Calculations with r2SCAN in the unnamed plane-wave code are used to find at which strain along [001] under uniaxial stress the density of GaInSbN (Pmc2_1) equals 6.298 g/cm³, within 0.004 g/cm³. Calculations are available only at -2, -1, 0, +1 and +2 %.

The calculation at 0 %, the first in the series, gives 6.267 g/cm³. The value found up to this point is too low. Stretching a crystal usually lowers its density, so the search moves to −2 %, where the result is 6.309 g/cm³.

With the target between the results at −2 % and 0 %, −1 % is chosen next, between the two. It yields 6.290 g/cm³. Since −2 % and −1 % are neighbouring settings whose results bracket the target of 6.298 g/cm³, and neither is within the tolerance, no setting fits. The best available is −1 %, giving 6.290 g/cm³. Joining the two results by a straight line suggests about −1.4 %.